Which of 12 crystals of space group Pm-3n has a density of 7.584 g/cm³, within 0.300 g/cm³? The density is calculated with PBE in the unnamed code, one candidate at a time.

The mean atomic mass of every candidate is already known and is listed below.

```
candidate  mean atomic mass (u)
GaN                        41.9
AlN                        20.5
HfO3                       56.6
K                          39.1
SnO3                       41.7
Nb3Sn                      99.4
ZrMo3                      94.8
CdSe                       95.7
Mn                         54.9
SiC                        20.0
Cr                         52.0
LiCl                       21.2
```

Among crystals of space group Pm-3n, a higher mean atomic mass has mostly gone with a higher density in earlier results. The search uses this as a guide.

1. The first candidate is AlN. Its density comes out as 2.634 g/cm³.
2. The result falls short of the target. Next comes Mn, whose mean atomic mass is higher at 54.9 u. Result: 8.448 g/cm³.
3. A straight line through the two latest results gives a mean atomic mass of about 49.8 u. Cr comes nearest with 52.0 u, and its result is 7.377 g/cm³.

This crystal is the one sought, and the search stops after three runs.